The question is at which share of Te replaced by Se the volume per atom of In2TeS4 (I4/m) comes to 25.36 Å³, within 0.10 Å³. It was answered by calculations with r2SCAN using VASP 6.6.1. Calculations can be performed only at the following settings: 0, 33.3, 66.7 and 100 %.

The first run, at 0 %, gave 26.66 Å³.

Since the first run, at the outermost setting, gave too high a value, only one direction was left open. Accordingly, 66.7 % was examined next, and 25.39 Å³ was obtained. With this, the target was reached to within the tolerance after two runs in total.